**Choice of share of Ga replaced by Ti for a set linear thermal expansion coefficient at 300 K of GaN (rock salt)**

Which share of Ga replaced by Ti gives GaN (rock salt) a linear thermal expansion coefficient at 300 K of 6.5 ×10⁻⁶/K? The tolerance is 0.2 ×10⁻⁶/K. Runs with r2SCAN in VASP 6.6.1 settle this. Runs are available only at the following settings: 0, 25, 50, 75 and 100 %.

The search starts at 50 %. The value there is 10.0 ×10⁻⁶/K. The value is too high. One run gives no direction. The second run, at 0 %, yields 11.4 ×10⁻⁶/K. The last step went the wrong way. The next run is on the other side, at 100 %. It gives 6.6 ×10⁻⁶/K. The result matches the target of 6.5 ×10⁻⁶/K within the tolerance. The search stops after three runs.